## Which strain along [001] under uniaxial stress gives Mo (bcc) the wanted uniaxial stress

The aim is to find the strain along [001] under uniaxial stress at which Mo (bcc) has a uniaxial stress of -5.72 GPa, to within 1.00 GPa. Calculations use r2SCAN+rVV10 in VASP. Runs are possible only at -2.4, -1.2, +1.2 and +2.4 %, so the answer is limited to these settings.

The search begins at +2.4 %, which gives 9.71 GPa. Setting +1.2 % is tried next and gives 5.10 GPa. The choice follows from the last result being too high, since more stretching needs more tensile stress.

From the last two runs, a linear estimate gives -1.6 %. At -1.2 %, the closest available setting, the result is -5.48 GPa. That meets the target of -5.72 GPa within the tolerance. The search ends after three runs.